This record follows a search for the thickness of a hydrogen-capped film with (110) faces that brings the minimum direct gap of SiC (zinc blende) to 2.539 eV, within 0.040 eV. All runs used HSE06@PBE in GPAW 26.7.0. The structures used here are not relaxed with the same method. They were relaxed earlier with PBE. Results can be looked up for the settings 6.2, 10.8, 15.5 and 20.1 Å, but not for any intermediate setting.

Starting at 6.2 Å, we obtain 3.446 eV. With the first run at the edge of the range and its value too high, there is just one direction left. We continue with 15.5 Å and obtain 2.643 eV. That moved in the right direction but fell short, so we go on to 20.1 Å and get 2.535 eV. This is within the tolerance, so the search stops here.